Among 12 crystals of space group I-4m2, I looked for a maximum zone-centre phonon frequency without LO shift of 379.0 cm⁻¹ to within 10.0 cm⁻¹, calculating one candidate at a time with PET-MAD-S 1.6 in UPET 0.3.1.

I started from earlier calculations, which provide the volume per atom of every candidate, as listed below.

```
candidate	volume per atom (Å³)
LiIn2BiSe2	30.008
Nb4CN2	12.253
Ga5Sb4As	27.630
ZnSn	22.024
Si5Ge2C3	13.796
ScBSe3	20.650
SiGe9	22.634
Al5Sb3As2	26.765
MgCu2SeS2	19.955
YSc2InN4	12.564
Al3Ga2As4P	22.400
Hg5SeS4	26.841
```

Earlier results offer a useful hint for crystals of space group I-4m2. Those with a larger volume per atom mostly have a lower maximum zone-centre phonon frequency without LO shift, so I chose with that in mind. First up is ScBSe3, with a maximum zone-centre phonon frequency without LO shift of 589.9 cm⁻¹. The value is too high, so the next candidate has a larger volume per atom: Ga5Sb4As, at 27.630 Å³, giving 247.4 cm⁻¹. By a straight line through the last two points, the target should lie at a volume per atom near 24.948 Å³. I chose Al5Sb3As2 (26.765 Å³) and got 358.1 cm⁻¹. The value is too low, so the next candidate has a smaller volume per atom: Al3Ga2As4P, at 22.400 Å³, giving 432.0 cm⁻¹. That is too high, so next comes a crystal with a larger volume per atom: SiGe9, with 22.634 Å³. It gives 383.0 cm⁻¹. This crystal fits the target of 379.0 cm⁻¹, and I stopped there after five runs.